**Finding the biaxial strain in the (001) plane at which Fe6CoPt (P4/mmm) reaches a wanted mean nearest-neighbour distance**

This search targets a mean nearest-neighbour distance of 2.4713 Å (within 0.0010 Å) for Fe6CoPt (P4/mmm), varying the biaxial strain in the (001) plane. All runs use EAM in LAMMPS. Runs can be performed at 0, +1, +2 and +3 %, but not at any intermediate setting.

At 0 %, the first result is 2.4549 Å. Given that stretching a crystal usually moves its atoms apart, we step from a result that is too low to +1 %. There we find 2.4607 Å. A straight line through the last two runs reaches the target at about +2.8 %. The nearest available setting, +3 %, gives 2.4739 Å. The results at +1 % and +3 % bracket the target. At +2 %, between the two, we obtain 2.4669 Å. Between the neighbouring settings +2 % and +3 % the result passes through 2.4713 Å, yet neither run falls within the tolerance. Of the two, +3 % is closer, giving 2.4739 Å. Interpolating linearly, we expect the target at roughly +2.6 %.

For reference, all of these runs are collected below in the order they were carried out.

| strain (%) | mean nearest-neighbour distance (Å) |
|---|---|
| 0 | 2.4549 |
| 1 | 2.4607 |
| 3 | 2.4739 |
| 2 | 2.4669 |